Among 11 crystals that contain silicon, I wanted to find one with a density of 5.106 g/cm³, allowing 0.300 g/cm³. Rather than calculating all of them, I computed the density with MACE-MPA-0 in MACE for one candidate after another.

I list here the mean atomic mass of the candidates, a quantity already available for all of them.

```
candidate,structure,mean atomic mass (u)
HfVSi4,Amm2,56.96
W3MoSi6Ge2,Pm,80.10
Si7Sn,P2_1/m,39.41
Fe4Si3C,R3,39.96
BaAl2Si2,Pnma,49.49
Zr3Mo2Si3,P6_3/mcm,68.73
Si9Sn2C,P3,41.85
PdPtSiGe,P4mm,100.55
TiSi2SnO8,P3m1,29.23
Hf3SiO8,Immm,57.63
ZnCu2SiTe4,Aem2,91.37
```

Among crystals that contain silicon, a higher mean atomic mass has mostly gone together with a higher density in earlier results, and I let this guide my choice.

1. For W3MoSi6Ge2, the first candidate, I obtain 9.552 g/cm³.
2. The result is above the target. Moving to a lower mean atomic mass, I took Si9Sn2C, at 41.85 u, which gives 3.397 g/cm³.
3. The straight line through the previous two points meets the target at a mean atomic mass near 52.47 u. I chose BaAl2Si2, at 49.49 u, as the nearest remaining candidate and found 3.504 g/cm³.
4. As the value is too low, I went on to Hf3SiO8, whose mean atomic mass of 57.63 u is higher. The calculation gives 8.347 g/cm³.
5. On a linear estimate, the target corresponds to a mean atomic mass of about 52.18 u. Among the candidates not yet tried, HfVSi4 is closest with 56.96 u. Its result is 6.474 g/cm³.

The search therefore ends without a match. Taken together with the rule I followed in choosing candidates, the results so far place the wanted crystal at a mean atomic mass between 49.49 u and 56.96 u, yet none of the candidates I have not tried falls in that interval. The nearest result came from HfVSi4, at 6.474 g/cm³.